## Finding the biaxial strain in the (010) plane that gives GeSnN2 (Ima2) a chosen density

This page records a search for the biaxial strain in the (010) plane at which the density of GeSnN2 (Ima2) comes to 6.08 g/cm³, with a tolerance of 0.03 g/cm³. All runs use PBE in VASP. The set of possible runs is fixed: -3, -1.5, 0, +1.5 and +3 %.

We start at -3 %, which gives 6.61 g/cm³. As stretching a crystal usually lowers its density, and the result so far is too high, 0 % is tried next. It yields 6.34 g/cm³. The linear estimate based on the last two results is about +2.9 %, so the next run is at +3 %, the nearest available setting. It gives 6.08 g/cm³. This is within tolerance. The answer is +3 %, where the value is 6.08 g/cm³, found after three runs.